The question is which biaxial strain in the (0001) plane brings the volume per atom of Mg4Zn3O7 (R-3m) to 9.37 Å³, within 0.02 Å³. It is answered with PBEsol in VASP. The data set covers -3, -2, -1 and 0 % and no other settings.

At −2 %, the first run gives 9.24 Å³. The current value is too low. The next setting is 0 %, because stretching a crystal usually gives it more volume. The result is 9.51 Å³. The last two runs give a linear estimate of about −1.0 %. The next run is at −1 %, the nearest available setting. It gives 9.38 Å³. The result is within the tolerance, so no further run is needed.